This search covers 14 films that contain silicon. The goal is an ionisation energy of 7.12 eV, within 0.20 eV. Candidates are calculated one at a time with PBE in GPAW 26.7.0. For each candidate, the mean nearest-neighbour distance is already known from previous calculations. The table collects them.

| candidate | crystal structure | film | mean nearest-neighbour distance (Å) |
|---|---|---|---|
| MgSiO3(10-11) | R-3 | 7.9 Å | 1.7881 |
| SiGeO4(001) | P2_1 | 7.1 Å | 1.6489 |
| BeSiN2(110) | I-42d | 8.6 Å | 1.7111 |
| Si4F(111) | – | 13 Å, H-capped, F at the surface | 2.0663 |
| HfSiTe4(110) | Cmc2_1 | 3.8 Å | 2.6338 |
| BaAl2Si2(010) | Pnma | 4.3 Å | 2.5983 |
| MgSiN2(100) | Pna2_1 | 13.3 Å | 1.8040 |
| SiS2(110) | I-42d | 6.0 Å | 2.0612 |
| SiO2(110) | I-4 | 18.8 Å | 1.6215 |
| Si2SeO3(0001) | – | 7 Å, Se at the surface | 1.7112 |
| HfSiC2(11-20) | R3m | 5.0 Å | 1.9365 |
| SnGeSiC(11-20) | P3m1 | 7.5 Å | 2.0635 |
| SiGeN2O(010) | Cm | 4.5 Å | 1.7025 |
| Ge2SiN4(010) | P2_1/m | 6.1 Å | 1.7458 |

Earlier data on films that contain silicon help here. In these, the ionisation energy is mostly lower where the mean nearest-neighbour distance is larger. This tells us which candidate to try.

First comes SnGeSiC(11-20). The calculated ionisation energy is 4.54 eV. The result is below the target. The next candidate should have a smaller mean nearest-neighbour distance. We take SiO2(110), whose mean nearest-neighbour distance is 1.6215 Å. It gives 8.10 eV. By a straight line through the last two results, we need a mean nearest-neighbour distance of about 1.7432 Å. Ge2SiN4(010) has 1.7458 Å, the nearest value left. Its result is 6.18 eV. A linear estimate from the last two results points to a mean nearest-neighbour distance near 1.6849 Å. The closest remaining candidate is SiGeN2O(010) (1.7025 Å). The result is 6.31 eV. The last result is too low. We therefore try SiGeO4(001), whose mean nearest-neighbour distance of 1.6489 Å is smaller. This gives 8.07 eV. Look at the range of mean nearest-neighbour distance that the search points to. It runs from 1.6489 Å to 1.7025 Å. This range follows from the results so far and from the rule that guided the search. None of the remaining candidates lies in it. Of all crystals tried in the five runs, SiGeN2O(010) came nearest, at 6.31 eV. So the search ends without finding the wanted crystal.